### Finding the pressure that gives HgSO4 (F-43m) a chosen minimum direct gap

We want to find the pressure at which HgSO4 (F-43m) has a minimum direct gap of 2.0 eV, give or take 0.1 eV. To do so, we run calculations with PBE+SOC in SIESTA. These calculations start from structures that had already been relaxed, using PBE rather than the method applied here. The calculations can only be carried out at a fixed set of settings, namely 0, 2, 4, 6 and 8 GPa.

We begin at 2 GPa, which gives 2.3 eV. Since the result lies above the target and one run says nothing about the trend, a second run follows at 4 GPa. The result is 2.7 eV. If the result changed in a straight line, the target would lie at about 0.5 GPa. The run at 0 GPa, the nearest available setting, gives 2.0 eV. That result lies within the tolerance, and the search ends here, after three runs.